# Search among crystals of space group R-3m that contain palladium for a given density

Which of 12 crystals of space group R-3m that contain palladium has a density of 11.93 g/cm³ within 0.30 g/cm³ is determined by PBEsol calculations in the unnamed code, one candidate at a time.

Known values of the mean atomic mass for the candidates:

\begin{tabular}{lr}
\hline
candidate & mean atomic mass (u) \\
\hline
PdIrO2 & 82.7 \\
Pd4Mo & 104.3 \\
SrPd4O8 & 49.3 \\
Na4PdPt & 65.6 \\
Co2Ni2Pd & 68.3 \\
CoPdO2 & 49.3 \\
BaPd4O8 & 53.2 \\
Pd5Pt3 & 139.7 \\
CuPdSi4 & 47.1 \\
CaPd4O8 & 45.7 \\
Pd & 106.4 \\
MgPd4O8 & 44.5 \\
\hline
\end{tabular}

Among crystals of space group R-3m that contain palladium, a higher mean atomic mass has mostly gone with a higher density in earlier results. The search uses this as a guide.

1. Pd5Pt3 comes first and gives 15.79 g/cm³.
2. This is too high, so a crystal with a lower mean atomic mass is next: Pd, at 106.4 u. It gives 12.11 g/cm³.

This lies within tolerance, so this crystal is the one sought.